**Exercise: choosing among iron-doped crystals by substitution energy**

Task: search 10 iron-doped crystals for a substitution energy of 0.761 eV within 0.100 eV, running r2SCAN in VASP for one candidate at a time.

Below, distance to the site's neighbours for each candidate, taken from earlier calculations.

| candidate | crystal structure | defect | mean distance to neighbours (Å) |
|---|---|---|---|
| Cr23C6 | Fm-3m | Fe-doped, cell of 29 atoms | 2.47 |
| YGa5Co | P4/mmm | Fe-doped, cell of 28 atoms | 2.44 |
| InP | zinc blende | Fe-doped, cell of 32 atoms | 2.37 |
| LiO | P6_3/mmc | Fe-doped, cell of 72 atoms | 2.03 |
| Al4CoPtRu2 | P4/mmm | Fe-doped, cell of 32 atoms | 2.56 |
| Al2Ga3As5 | R3m | Fe-doped, cell of 30 atoms | 2.43 |
| Ta2Ni | I4/mcm | Fe-doped, cell of 24 atoms | 2.57 |
| In2AsP | P3m1 | Fe-doped, cell of 36 atoms | 2.41 |
| Si5SnC6 | P31m | Fe-doped, cell of 36 atoms | 2.01 |
| CsRbSnI6 | F-43m | Fe-doped, cell of 36 atoms | 2.77 |

Use the trend found earlier for iron-doped crystals: a larger distance to the site's neighbours mostly means a lower substitution energy. We start with Fe-doped In2AsP: 1.473 eV. Since the value is too high, Fe-doped Al4CoPtRu2 follows, its distance to the site's neighbours being larger at 2.56 Å. It yields 0.596 eV. Too low, so the next pick has a smaller distance to the site's neighbours: Fe-doped Cr23C6, 2.47 Å, giving -0.328 eV. With Fe-doped Cr23C6, the result departs from the target despite the rule of thumb. Distance to the site's neighbours is therefore not everything, and we proceed. Since the value is too low, Fe-doped Al2Ga3As5 follows, its distance to the site's neighbours being smaller at 2.43 Å. It yields 1.643 eV. This is too high, so a crystal with a larger distance to the site's neighbours comes next: Fe-doped YGa5Co, with a distance to the site's neighbours of 2.44 Å. It gives 0.688 eV. This is the crystal sought, found after five runs.